Which of 12 crystals that contain magnesium has a Debye temperature of 379.1 K, within 20.0 K? The Debye temperature is calculated for one candidate at a time, with PBEsol in Quantum ESPRESSO 7.5. Known beforehand is the mean atomic mass of each candidate:

| candidate | mean atomic mass (u) |
|---|---|
| MgCdO2 (Pmmn) | 42.18 |
| Mg3ZnO4 (Cmmm) | 25.29 |
| MgZnSe2 (R3m) | 61.91 |
| LiMg (WC type) | 15.62 |
| MgAl2C2 (P-3m1) | 20.46 |
| MgNiAs (half-Heusler) | 52.64 |
| MgNi3C (Pm-3m) | 42.48 |
| Mg3GaN (Pm-3m) | 31.33 |
| MgB2C2 (P-3m1) | 13.99 |
| MgZnCd2Se4 (Amm2) | 78.80 |
| SrMgTe2 (R-3m) | 91.78 |
| BaMg2SbAs (C2/m) | 76.52 |

The choice is guided by earlier results. In crystals that contain magnesium, a higher mean atomic mass mostly comes with a lower Debye temperature.

The first candidate is BaMg2SbAs. Its Debye temperature comes out at 279.1 K. This falls short. A lower mean atomic mass should help, so MgZnSe2 is tried. Its mean atomic mass is 61.91 u, its result 249.3 K. For MgZnSe2, the value went the wrong way. So mean atomic mass alone does not decide the result. We continue. Since the result is too low, I moved to MgNiAs, whose mean atomic mass is lower at 52.64 u. The result is 366.4 K. This is within the tolerance. It is the crystal we were looking for.